# Biaxial strain in the (0001) plane and the in-plane stress of Pd6Si2Ge (P-6)

The task is to find the biaxial strain in the (0001) plane that brings the in-plane stress of Pd6Si2Ge (P-6) to −4.7 GPa. A deviation of up to 0.4 GPa is accepted. We use MACE-MPA-0 in MACE 0.3.16. We can compute results at -3, -1.5, +1.5 and +3 %, and at no other setting.

A first run at −1.5 % gives −2.2 GPa. The value so far is too high. It is known that more stretching needs more tensile stress. The next run therefore used −3 % and gave −4.7 GPa. This is close enough to the target of −4.7 GPa. The search stops here.